# The minimum direct gap of crystals that contain selenium: a screening for a specified value

From a set of 10 crystals that contain selenium, a crystal with a minimum direct gap of 1.7 eV, within 0.1 eV, is to be found. For this, r2SCAN-L calculations in VASP are carried out on one candidate after another. For each candidate, the formation energy has already been calculated. The values are as follows.

\begin{tabular}{lrr}
\hline
candidate & structure & formation energy (eV/atom) \\
\hline
CsYSe2 & R-3m & -1.9354 \\
AlAg2BSe4 & I-4 & -0.3959 \\
Na2AlBSe4 & I-4 & -0.8686 \\
AlAu2BSe4 & I-4 & -0.2345 \\
CsScSe2 & R-3m & -1.7519 \\
Zn4CdSe3S2 & I-4m2 & -0.8159 \\
GeSe2 & P4\_12\_12 & -0.2216 \\
CsLaSe2 & R-3m & -2.0130 \\
Ca2MgSe3 & Cc & -1.7243 \\
Mg4CdSe3S2 & I-4m2 & -1.3245 \\
\hline
\end{tabular}

Earlier results for crystals that contain selenium show that those with a higher formation energy mostly have a smaller minimum direct gap. This guides the choice of candidates. Beginning with AlAu2BSe4, the calculation yields a minimum direct gap of 0.6 eV. To bring the result up, a candidate with a lower formation energy is needed. The next calculation is for Mg4CdSe3S2, with a formation energy of -1.3245 eV/atom, and gives 2.5 eV. The straight line defined by the two most recent results reaches the target at a formation energy near -0.8656 eV/atom. Accordingly, Na2AlBSe4 is calculated next, its formation energy of -0.8686 eV/atom being the closest among those left. The result is 3.1 eV. Contrary to the rule of thumb, the calculation for Na2AlBSe4 moved the result away from the target. The formation energy is thus not all that matters, and further candidates are examined. As the value is too high, a candidate with a higher formation energy is selected, namely AlAg2BSe4, with -0.3959 eV/atom. Its result is 1.6 eV. This satisfies the tolerance, so the crystal is the one sought. The search required four runs in total.